Selecting from crystals that contain oxygen by mean nearest-neighbour distance

We searched 14 crystals that contain oxygen for one with a mean nearest-neighbour distance of 2.17 Å, within 0.02 Å. Each candidate was calculated in turn with PBEsol in VASP.

The table lists the mean atomic mass of each candidate, which was already known.

| candidate | mean atomic mass (u) |
|---|---|
| BaHfP2O8 (P-3m1) | 42 |
| ScFeBi2O6 (P4/mmm) | 61 |
| SnSiO4 (Pmn2_1) | 35 |
| Ca2ScTaO6 (Pmm2) | 40 |
| TaAlGe2O6 (P4/mmm) | 45 |
| ScIn3Cd2O8 (R-3m) | 53 |
| VInO4 (C2/m) | 38 |
| BaSr2Hf3O9 (P-3m1) | 66 |
| Si2SnO6 (C2) | 30 |
| ZrHf2O6 (Immm) | 60 |
| MoTe2O9 (P4/mmm) | 41 |
| HfSiO4 (I4_1/a) | 45 |
| ScGe3H3O6 (R3m) | 28 |
| Sc4Cu3AgO8 (R-3m) | 38 |

Among crystals that contain oxygen, a higher mean atomic mass mostly goes with a larger mean nearest-neighbour distance, according to earlier results. This trend guided the search. The first calculation, for VInO4, gives 1.77 Å. The result falls short of the target. ZrHf2O6, with its higher mean atomic mass of 60 u, gives 2.17 Å. The result lies within the tolerance. This crystal is the one sought for a target of 2.17 Å, found after two runs.